# Finding the biaxial strain in the (0001) plane that gives NbW3S8 (P-6m2) a chosen mean nearest-neighbour distance

Suppose we need the mean nearest-neighbour distance of NbW3S8 (P-6m2) to be 2.411 Å, within 0.002 Å. We find the biaxial strain in the (0001) plane that achieves this by calculating with PBE+D3(BJ) in VASP at one setting after another. Keep in mind that the search is limited to the settings -1.5, 0, +1.5 and +3 %, because runs can only be carried out at these.

Our first calculation is at 0 %. The result is 2.421 Å. The result so far is too high. Since stretching a crystal usually moves its atoms apart, the next setting should lie on the side that corrects this, so we ran −1.5 %, which gave 2.411 Å. The result at −1.5 %, 2.411 Å, is within the tolerance, so we stop here.